Search over strain along [0001] under uniaxial stress for a target volume per atom in CsGa7 (R-3m)

For CsGa7 (R-3m), we vary the strain along [0001] under uniaxial stress until the volume per atom matches 22.88 Å³ within 0.02 Å³. All runs use PBEsol in VASP 6.6.1. The available settings are limited to -1, 0, +1 and +2 %.

The first run, at -1 %, gives 22.41 Å³. So far the result is too low. From physics, stretching a crystal usually gives it more volume. This points to 0 %, and the run gives 22.57 Å³.

A straight line through the last two runs reaches the target at about +1.9 %. The nearest available setting is +2 %, which gives 22.89 Å³. This lies within the tolerance of the target, and the search ends here.